Question: which of 15 crystals of space group P4/mbm has a volume per atom of 18.7 Å³, within 1.0 Å³? Method: PBEsol in VASP, one candidate per run. For all candidates, the mean atomic mass is known in advance. It is listed here.

| candidate | mean atomic mass (u) |
|---|---|
| Ti2RuSi2 | 51 |
| Tl3SiF7 | 70 |
| Ga3Ge2 | 71 |
| Pb2CBr2O3 | 79 |
| Cs2IF | 103 |
| ReMoO6 | 47 |
| TiNb2Si2 | 58 |
| Ta3Ga2 | 136 |
| Gd2Pd2Pb | 147 |
| CsGeI3 | 117 |
| Sr2TiSnO6 | 44 |
| La2InRh2 | 120 |
| CrMoO6 | 30 |
| NaScI2N2 | 58 |
| CsSnI3 | 126 |

Within crystals of space group P4/mbm, the volume per atom is mostly larger where the mean atomic mass is higher. Earlier results show this trend. It guides which candidate comes next.

The search starts with Sr2TiSnO6. The result is 12.5 Å³.

The value falls short. Moving to a higher mean atomic mass, the next candidate is Tl3SiF7 (70 u). It gives 16.3 Å³.

The last two points, joined by a straight line, reach the target near a mean atomic mass of 86 u. Pb2CBr2O3 is the nearest candidate left (79 u). It gives 19.4 Å³.

That is close enough to 18.7 Å³. This crystal is the one looked for.